Search for a specific gap between filled and empty levels among point defects in crystals that contain magnesium

The aim was to find, among 12 point defects in crystals that contain magnesium, a crystal whose gap between filled and empty levels is 2.5 eV to within 0.2 eV. Each candidate was calculated separately using HSE06 in VASP 6.6.1.

The change in volume per atom of each candidate is known from earlier calculations and is listed below.

```
candidate	crystal structure	defect	change in volume (%)
MgGeO3	R-3	16.7% S	21.202
MgZnO2	I-42d	25% Li, +0.75% biaxial strain in the (001) plane	-0.818
Mg2PN3	Cmc2_1	25% As	2.841
Mg2AlAgTe4	I-42m	As-doped, cell of 40 atoms	-1.558
MgCu2GeTe4	I-42m	25% As	-6.435
Mg2C3	Pnnm	8.33% O	1.066
MgZnSe2	Cm	Ni-doped, +0.8% biaxial strain in the (10-10) plane, cell of 32 atoms	-0.283
MgO	rock salt	Ca-doped, cell of 54 atoms	1.965
MgAl2O4	Cmcm	6.25% S	7.679
Mg8SiGe3	Pm-3m	Sb-doped, cell of 24 atoms	2.145
Li2Mg2BiAs	P-4m2	25% Sn	-0.419
Mg2AlAgS4	I-42m	Fe-doped, cell of 64 atoms	-0.287
```

Among point defects in crystals that contain magnesium, a larger change in volume per atom has generally gone together with a larger gap between filled and empty levels in earlier results. The selection here is guided accordingly.

For the first candidate, MgAl2O4 with 6.25% S, the gap between filled and empty levels comes out as 5.5 eV. Since the result is above the target, I chose a crystal with a smaller change in volume per atom, namely MgZnO2 with 25% Li (-0.818 %), which gave 0.0 eV. Draw a straight line through the last two points. It reaches the target at a change in volume per atom of roughly 3.044 %. Mg2PN3 with 25% As, at 2.841 %, is the closest match left. It gives 4.8 eV. A linear estimate from the last two points places the target near a change in volume per atom of 1.088 %. The closest remaining candidate is Mg2C3 with 8.33% O, at 1.066 %, which yielded 2.4 eV. This crystal is therefore the one that was sought.